We have 11 crystals that contain tellurium and want one whose effective electron mass is 0.72 mₑ, give or take 0.02 mₑ. The effective electron mass is calculated with r2SCAN+D3(BJ) in VASP, one candidate at a time.

The table below collects the band gap of each candidate, taken from earlier calculations.

```
candidate          band gap (eV)
Ga4TeSeS2 (P3m1)             0.8
GaIn3Te4 (Pm)                0.6
In4TeSe2S (Cm)               0.8
As2Te2Se (R-3m)              0.6
Si2Te3S (Cm)                 0.9
TeI (C2/m)                   0.9
AlGaIn2Te4 (P3m1)            0.8
In8Te2Se3S3 (Cm)             0.8
In2TeSe (P-6m2)              0.4
Ag2TeO3 (Pma2)               1.7
W3MoTe2Se6 (Pm)              0.9
```

For crystals that contain tellurium, past results suggest that a larger effective electron mass usually comes with a larger band gap. We pick candidates with that in mind.

1. Our first calculation, for In8Te2Se3S3, gives 0.13 mₑ.
2. To bring the value up to the target, we chose a crystal with a larger band gap, namely Ag2TeO3 at 1.7 eV. The result is 0.72 mₑ.

That matches the target of 0.72 mₑ, so this crystal is our answer and the search is done.